The target is a lattice parameter c of 5.1419 Å for Au2P3 (C2/m). A deviation of up to 0.0200 Å is acceptable. We change the share of Au replaced by Cd and calculate with PBEsol in GPAW. Keep in mind that only a few settings are available. They are 0, 25, 50, 75 and 100 %.

We begin at 0 %. The first run gives 4.6778 Å. A result that is too low at the outermost setting leaves only one direction open. The subsequent run therefore used 50 %, for which the value was 4.8480 Å. The last step went the right way. It did not go far enough. So we continue to 100 %, which gives 5.1467 Å. The result is close enough to the target of 5.1419 Å. We can stop the search now. Interpolating between our results gives a more precise estimate. The value 5.1419 Å would be reached at roughly 99.2 %.

The table below lists every run described above, in the order in which it was made.

<table>
<tr><th>share replaced (%)</th><th>c (Å)</th></tr>
<tr><td>0</td><td>4.6778</td></tr>
<tr><td>50</td><td>4.8480</td></tr>
<tr><td>100</td><td>5.1467</td></tr>
</table>